Matching a required band gap within crystals that contain aluminium

Goal: pick, from 12 crystals that contain aluminium, a crystal with a band gap of 1.526 eV within 0.200 eV. The band gap comes from r2SCAN+D3(BJ) runs in the unnamed code, one candidate at a time. We relax all structures with r2SCAN before these calculations.

Below, the table shows the mean atomic mass already available for all candidates.

```
candidate     structure  mean atomic mass (u)
Al3GaO6             R-3                  24.7
AlCu               C2/m                  45.3
Zn3Al2SnO8           Cm                  35.5
Nb3AlC2        P6_3/mmc                  55.0
ScAl2GaN4            Pm                  28.1
ScAl2InO6            Cm                  31.0
Al2Ga2SnO8         C2/m                  33.9
Sc2AlIn2N5         C2/m                  41.7
InAlN2               Cm                  42.5
YAl2InO6             Cm                  35.4
Al5Sb2P3            R3m                  47.1
Al4Ga2As3P2N         Cm                  45.7
```

Among crystals that contain aluminium, those with a higher mean atomic mass mostly have a smaller band gap, according to earlier results. We use this to choose the next candidate.

Starting with ScAl2InO6, we obtain 4.009 eV.

That is too high, so the next candidate has a higher mean atomic mass: InAlN2, at 42.5 u. It gives 1.619 eV.

That value meets the target, which identifies this crystal and ends the search.